A wanted lattice parameter c for B6AsP5 (Cm) by adjusting the share of P replaced by Si

At which share of P replaced by Si does the lattice parameter c of B6AsP5 (Cm) reach 9.302 Å, within 0.006 Å? Runs with GFN1-xTB in tblite answer this. Only the settings 0, 6.67, 10 and 20 % are available for calculation, and no values in between can be run.

At 0 %, the first calculation gives 9.192 Å. The first run used the setting at one end of the range, and its result was too low. Only settings on one side remain, so the next run used 10 %, which gave 9.231 Å. The last step went the right way but not far enough, so 20 % comes next. It gives 9.304 Å. That result is within the tolerance, and the search stops after three runs.